Which of 11 crystals that contain silver had a phonon-limited resistivity at 300 K of 7.1 μΩ cm, within 0.7 μΩ cm? We calculated one candidate after another with PBEsol in the unnamed plane-wave code.

Each candidate's Drude plasma energy, taken from earlier calculations, is given in the table.

```
candidate,Drude plasma energy (eV)
AlAgPtRu (F-43m),4.9
InAg5 (R32),7.4
CuAg3 (I4/mmm),8.9
TiAg3 (P4/mmm),5.4
AgPt (WC type),7.0
AgPd (WC type),6.4
Ag3Sn (P-3m1),8.3
AgAu3 (P-3m1),8.4
AlAg (P3m1),6.8
AlAg2 (Cmcm),7.4
Ga2Cu3Ag (P3m1),8.1
```

We relied on a trend seen earlier for crystals that contain silver, where those with a higher Drude plasma energy mostly had a lower phonon-limited resistivity at 300 K. First, AlAgPtRu was calculated and gave 24.0 μΩ cm. Since the result was too high, we chose Ga2Cu3Ag, with a higher Drude plasma energy of 8.1 eV. It gave 7.5 μΩ cm. That matched the target of 7.1 μΩ cm, so the search stopped after two runs.